A search of crystals that contain tungsten for a given maximum atomic spin moment

Goal: a maximum atomic spin moment of 0.55 μB, within 0.02 μB, among 8 crystals that contain tungsten. Candidates are run singly with LDA in SIESTA 5.4.2. Before the calculations, each structure was relaxed with PBE+D3(BJ). Earlier calculations provide the following densities of states near the Fermi level for the candidates.

```
candidate  structure  DOS within 0.2 eV of the Fermi level (states/eV per atom)
CrWAs2Cl2      P-6m2                                                       0.76
VWTe2Se2        P3m1                                                       0.33
VWTe2S2        P-6m2                                                       0.67
ReWSe3S         P3m1                                                       0.62
NaTiWO4         P3m1                                                       0.46
VWS4           P-6m2                                                       0.50
ReWTeS3         P3m1                                                       0.47
VWTeS3          P3m1                                                       0.49
```

Earlier results for crystals that contain tungsten show that those with a higher density of states near the Fermi level mostly have a smaller maximum atomic spin moment. This guides the choice of the next candidate.

ReWSe3S is calculated first and gives 0.00 μB.

To raise the value, VWTe2Se2 (density of states near the Fermi level 0.33 states/eV per atom, so lower) is tried: 0.83 μB.

A straight line through the last two results puts the target at a density of states near the Fermi level of about 0.43 states/eV per atom. Closest among those left is NaTiWO4 (0.46 states/eV per atom), which gives 0.55 μB.

The target is met within the tolerance, and this crystal ends the search.